Matching a wanted Debye temperature within a set of crystals that contain magnesium

This brief records a search among 12 crystals that contain magnesium for a Debye temperature of 224.25 K (tolerance 20.00 K). Each candidate is calculated in turn with the unnamed plane-wave code at the PBEsol level. The table below gives the known mean atomic mass for every candidate.

```
candidate       structure  mean atomic mass (u)
MgPb3Te2Se2           R3m                 132.4
MgBePb2As4            I-4                  93.4
MgBe4Se4S            Imm2                  40.8
Mg3Zn2CdTe6          P31m                  90.1
Mg2Zn2CdTe5         I-4m2                  93.0
MgHg2S3              Imm2                  86.9
Mg2Zn2TeS3           P3m1                  50.4
Mg2VO3               C2/m                  24.6
MgGeS3                R-3                  38.6
Mg3ZnSi2            Pn-3m                  32.4
MgAgSn       half-Heusler                  83.6
MgSiN2              I-42d                  20.1
```

For crystals that contain magnesium, previous results indicate that the Debye temperature is mostly lower where the mean atomic mass is higher. The choice of candidates is guided accordingly.

MgGeS3 is calculated first. Its Debye temperature is 393.60 K. Being too high, the last result points to a higher mean atomic mass. MgAgSn, with 83.6 u, is calculated next and gives 234.92 K. This crystal therefore meets the requirement, and the search concludes after two runs.